Which biaxial strain in the (0001) plane gives Ga5In3Te3Se5 (P3m1) a mean nearest-neighbour distance of 2.6005 Å, within 0.0020 Å? Runs with PBE+D3(BJ) in VASP are carried out until this is settled. Only the settings -3, -1.5, 0, +1.5 and +3 % can be used in the calculations.

A first calculation is made at 0 %. The result is 2.5900 Å.

Because the current value is too low and stretching a crystal usually moves its atoms apart, the setting is moved accordingly. The run at +1.5 % gives 2.6009 Å. With this value the target of 2.6005 Å is met within the tolerance, and the search is finished.